Candidates: 9 crystals of four elements. The volume per atom of each is calculated in turn with rSCAN in VASP 6.6.1 until one reaches 12.092 Å³ within 0.600 Å³.

Each candidate's mean atomic mass is available in advance, as listed:

| candidate | mean atomic mass (u) |
|---|---|
| ScAlGa2N4 (Cmmm) | 33 |
| GdNi2B2C (I4/mmm) | 51 |
| Al3GaSb2As2 (R3m) | 68 |
| La2InAu2Ge (P3m1) | 143 |
| Sr2NbAlO6 (P4/mmm) | 39 |
| Y2AsPO8 (I-4m2) | 34 |
| BaSrZr2O6 (Imm2) | 50 |
| HgSnTeSe (Pmm2) | 131 |
| Li2MnAlO4 (Pmn2_1) | 20 |

The choice of candidate follows a trend seen in earlier results for crystals of four elements. There, a higher mean atomic mass mostly comes with a larger volume per atom.

Starting with Li2MnAlO4, the calculated volume per atom is 10.330 Å³. The last value is too low. Moving to a higher mean atomic mass, the next candidate is ScAlGa2N4, with 33 u. It gives 9.606 Å³. Against the rule of thumb, ScAlGa2N4 moved the result away from the target. The mean atomic mass does not determine the outcome alone. The search goes on. To raise the value, a crystal with a higher mean atomic mass is taken: BaSrZr2O6, at 50 u. Its result is 14.365 Å³. Joining the last two results by a straight line gives a mean atomic mass of roughly 42 u for the target. The closest candidate left is Sr2NbAlO6, with 39 u. It gives 12.170 Å³. This crystal is the one sought. The search is complete.